Picking out a crystal of wanted net spin moment per atom from crystals that contain oxygen

Using GPAW 26.7.0 with WC, we calculate the net spin moment per atom of 10 crystals that contain oxygen one at a time, until one reaches 0.149 μB within 0.009 μB. Before these calculations, the crystal structures were relaxed with PBEsol. Below, each candidate is listed with its density of states near the Fermi level from earlier calculations.

| candidate | structure | DOS within 0.2 eV of the Fermi level (states/eV per atom) |
|---|---|---|
| Fe2O3 | R-3c | 0.8 |
| Sr2CoWO6 | Fm-3m | 0.4 |
| Ti3InO6 | R3 | 0.6 |
| Sr2CuTeO6 | Fm-3m | 0.3 |
| LaRuBi2O6 | R3 | 0.5 |
| HfRuSn2O6 | P4/mmm | 0.4 |
| ScRuBi2O6 | R3 | 0.4 |
| RuSnPb2O6 | C2/m | 0.4 |
| TiAlSb2O6 | Pmm2 | 0.2 |
| Sr2CuWO6 | Fm-3m | 0.2 |

Among crystals that contain oxygen, a higher density of states near the Fermi level has mostly gone with a larger net spin moment per atom in earlier results, and the search uses this as a guide. The first candidate is HfRuSn2O6, with a net spin moment per atom of 0.086 μB. Since the result falls short, the next pick has a higher density of states near the Fermi level: LaRuBi2O6 at 0.5 states/eV per atom, yielding 0.098 μB. Too low. Moving to a higher density of states near the Fermi level, we try Ti3InO6 (0.6 states/eV per atom) and get 0.271 μB. A density of states near the Fermi level between 0.5 states/eV per atom and 0.6 states/eV per atom is what the results so far and the search rule ask for. None of the untried candidates has one, so the search closes without a hit. The nearest value was 0.098 μB, for LaRuBi2O6.